The aim is to locate the pressure for which the volume per atom of LaLuAl2O6 (P4/mmm) comes to 10.28 Å³ within 0.01 Å³, using PBE in VASP 6.6.1. The choice is restricted to 0, 1.5, 3 and 4.5 GPa, since those are the only settings at which runs can be made.

At 0 GPa, the first result is 10.50 Å³. Because pressure lowers the volume per atom, a result that is too high points toward 3 GPa. Running that setting gives 10.35 Å³. From a straight line through the last two runs, the target should be met at around 4.4 GPa. The closest setting is 4.5 GPa, and it gives 10.28 Å³. That is within the tolerance of the target, so the search stops here.